I look for the biaxial strain in the (010) plane at which the static permittivity of Mg3ZnO4 (Pmm2) comes to 9.14, within 0.08, using PBEsol in VASP 6.6.1. The available settings are -1.5, -0.75, 0, +0.75 and +1.5 %, and I have no runs between them.

The run at 0 % comes first and gives 8.75. The value is too low. With only one run the direction is unknown, so I try −0.75 % next, which gives 9.17. This is within the tolerance, so I stopped after two runs.